Among 10 crystals of three elements, I am looking for one with a formation energy of -0.479 eV/atom, within 0.090 eV/atom. I calculate the formation energy one candidate at a time with LDA in VASP.

For every candidate I already have the mean atomic mass, given in this table.

```
candidate  structure  mean atomic mass (u)
Zn5CdO6           Cm                  44.6
SiSe2O6       P2_1/c                  31.3
Y3AlN4          R-3m                  43.7
LuInN2          P3m1                  79.5
ZrHfGa          Ima2                 113.1
Al2CuRu         Cmmm                  54.6
HfGe3O8         C2/m                  43.7
Ca2MgO3        P-3m1                  25.4
Nb6AuIr         Pm-3                 118.3
ZrZnIr4        F-43m                 154.2
```

Among crystals of three elements, earlier results show that a higher mean atomic mass mostly goes with a higher formation energy. I let this guide which candidate to try.

The first candidate is ZrZnIr4, with a formation energy of -0.270 eV/atom. Above target, so the next candidate is Nb6AuIr, with a lower mean atomic mass of 118.3 u. It gives -0.269 eV/atom. The rule of thumb failed for Nb6AuIr, whose result moved away from the target. The mean atomic mass alone does not settle it, so the search continues. Since the result is too high, I moved to ZrHfGa, whose mean atomic mass is lower at 113.1 u. The result is -0.481 eV/atom. I therefore ended the search here, since this is the crystal I set out to find.